For LiVBrN (P-6m2), the aim is a lattice parameter a of 2.9766 Å, within 0.0020 Å, by adjusting the pressure. Each run is calculated with PBE+D3(BJ) in VASP. No settings other than 0, 2, 4 and 6 GPa were accessible to the calculations.

At 0 GPa, the first run yields 3.0171 Å. It is known that pressure usually shortens the lattice parameters. As the current value is too high, the next run uses 2 GPa and gives 3.0018 Å. A straight line through the last two runs reaches the target at about 5.3 GPa. The nearest available setting, 6 GPa, gives 2.9752 Å. The result meets the target of 2.9766 Å within the tolerance, so the search stops here.